This section determines the pressure for which the width of the top valence band of Cs2PtH6 (Fm-3m) is 0.25 eV within 0.04 eV. All runs use r2SCAN in the unnamed code. Runs are available at -2, -1, 0, 1.8, 4.2, 18, 45 and 60 GPa and at no intermediate or further settings.

A first run at 0 GPa results in 0.49 eV. Because the value is too high and one point does not give the direction, the next run is at 1.8 GPa. The result is 0.69 eV. Drawing a straight line through the last two points puts the target near −2.2 GPa. The run at −2 GPa, the nearest available setting, gives 0.18 eV. With the target between the results at −2 GPa and 0 GPa, a run at −1 GPa is made next and gives 0.36 eV. The search ends without a setting that fits. Between −2 GPa and −1 GPa, two neighbouring settings, the result passes 0.25 eV, yet neither is close enough. The best is −2 GPa at 0.18 eV. Interpolating linearly gives about −1.6 GPa for the target.